Effect of biaxial strain in its plane on the mean nearest-neighbour distance of Mo2SeS3 (single layer), with a target value in view

Using GFN1-xTB in tblite 0.8.0, I look for the biaxial strain in its plane at which Mo2SeS3 (single layer) reaches a mean nearest-neighbour distance of 2.483 Å, within 0.002 Å. I can run calculations only at the following settings: -2.4, -1.2, 0, +1.2 and +2.4 %.

Run one, at +2.4 %: 2.492 Å. So far the result is too high. Because stretching a crystal usually moves its atoms apart, the next run used +1.2 %. It gives 2.482 Å. It matches the target of 2.483 Å within the tolerance. Search complete.